Screening crystals of four elements by net spin moment per atom

Among 10 crystals of four elements, the task is to find one with a net spin moment per atom of 0.358 μB, within 0.030 μB. Candidates were run with PBE in VASP 6.6.1, one by one.

For reference, here is the density of states near the Fermi level of every candidate, taken from previous calculations.

| candidate | structure | DOS within 0.2 eV of the Fermi level (states/eV per atom) |
|---|---|---|
| FeNiPdPt | Cmmm | 1.039 |
| CrAlCuSb | P2_1 | 0.557 |
| Mn2InNi4Sb | R-3m | 0.643 |
| BaSrRu2O6 | I-42m | 0.437 |
| BaCoSO | Cmcm | 0.473 |
| MnFeNiPd | Ama2 | 1.018 |
| ZnCd2NiSe4 | Pm | 0.435 |
| CoNiPdPt | Cmmm | 1.258 |
| La2AlRuO6 | I4/m | 0.442 |
| K2OsBrF5 | I4mm | 0.607 |

Within crystals of four elements, the density of states near the Fermi level and the net spin moment per atom have mostly risen together in earlier results: a higher density of states near the Fermi level, a larger net spin moment per atom. That helps decide where to look.

The first candidate is FeNiPdPt, whose net spin moment per atom comes out at 1.061 μB. Above the target, so the search turns to a lower density of states near the Fermi level. For Mn2InNi4Sb, with a density of states near the Fermi level of 0.643 states/eV per atom, the result is 1.039 μB. That is too high, so a crystal with a lower density of states near the Fermi level comes next: ZnCd2NiSe4, with a density of states near the Fermi level of 0.435 states/eV per atom. It gives 0.207 μB. The last two results, joined by a straight line, suggest a density of states near the Fermi level of about 0.473 states/eV per atom. The nearest candidate still available is BaCoSO at 0.473 states/eV per atom. It gives 0.749 μB. The result lies above the target. We therefore moved to a lower density of states near the Fermi level and tried BaSrRu2O6 (0.437 states/eV per atom), which gives 0.372 μB. This crystal meets the target of 0.358 μB and is the one we wanted. The search took five runs.